At which pressure does the density of NbAs (I4_1md) reach 8.043 g/cm³, within 0.020 g/cm³? We answer this with PBE calculations in CP2K. Keep in mind that runs can be done at 0, 2.5, 5 and 10 GPa and nowhere in between.

A first run at 0 GPa gives 7.800 g/cm³.
The value is too low. Since pressure raises the density, the next setting to try is 2.5 GPa, which gives 7.919 g/cm³.
A linear estimate from the last two runs points to about 5.1 GPa, so we run at 5 GPa, the closest setting, and get 8.033 g/cm³.
That is close enough to 8.043 g/cm³, so we stop.